At which strain along [010] under uniaxial stress does the volume per atom of Al4Co2RhRu (Pmm2) reach 12.563 Å³, within 0.007 Å³? Calculations with PET-OMat-S in UPET 0.3.1 answer this. Only the values -0.8, 0, +0.8 and +1.6 % can be sampled in the calculations.

A first run at 0 % yields 12.613 Å³.

The value so far is too high. We know that stretching a crystal usually gives it more volume. The next run therefore used -0.8 %. It gave 12.565 Å³. This is within the tolerance of the target. The search ends here.